The mean nearest-neighbour distance of GaIn5Se6 (single layer) as a function of share of In replaced by Al

The question is which share of In replaced by Al gives GaIn5Se6 (single layer) a mean nearest-neighbour distance of 2.4859 Å, within 0.0050 Å. Runs at several settings with PBE in VASP answer it. For reference, the available settings are 0, 20, 60, 80 and 100 %, and no others.

We begin at 20 %, which gives 2.5578 Å. That lies too high. To see how the value responds, a second run follows at 80 %, giving 2.4734 Å. The results at 20 % and 80 % fall on either side of the target. A run at 60 %, in between, gives 2.4861 Å. This falls within the tolerance, so the search is complete. An interpolation between the runs places an exact value of 2.4859 Å at roughly 60.3 %.